## Screening crystals that contain molybdenum for a set Fermi velocity

We search 10 crystals that contain molybdenum for a Fermi velocity of 4.3 ×10⁵ m/s, allowing 0.1 ×10⁵ m/s either way. One candidate at a time, the Fermi velocity is calculated with PBEsol+SOC in VASP. From earlier calculations, we already know the mean nearest-neighbour distance of each candidate. The table below lists these values.

```
candidate  structure  mean nearest-neighbour distance (Å)
VMo        CsCl type                                 2.63
HfMoN2         P-3m1                                 2.21
NbMo3          Fm-3m                                 2.74
VMo3           Fm-3m                                 2.67
Mo2BAs         P-6m2                                 2.34
TiMo3          Fm-3m                                 2.70
ZrMoN2         P-3m1                                 2.21
TiMoN2         P-3m1                                 2.13
Mo2SbAs        P-6m2                                 2.58
Mo2AsP         P-6m2                                 2.46
```

Earlier results for crystals that contain molybdenum show that those with a larger mean nearest-neighbour distance mostly have a higher Fermi velocity as well. We use this to guide the choice among the candidates. The search opens with TiMoN2, whose calculated Fermi velocity is 3.6 ×10⁵ m/s. The value lies below the target, so we turn to HfMoN2, whose mean nearest-neighbour distance of 2.21 Å is larger. It comes out at 3.8 ×10⁵ m/s. Joining the last two results with a straight line points to a mean nearest-neighbour distance of about 2.41 Å. Among the remaining crystals, Mo2AsP is closest with 2.46 Å. It yields 5.7 ×10⁵ m/s. A linear estimate from the last two results suggests a mean nearest-neighbour distance of roughly 2.28 Å. Mo2BAs, with 2.34 Å, is the nearest candidate left, and its result is 4.3 ×10⁵ m/s. This crystal matches the target of 4.3 ×10⁵ m/s, so the search ends after four runs.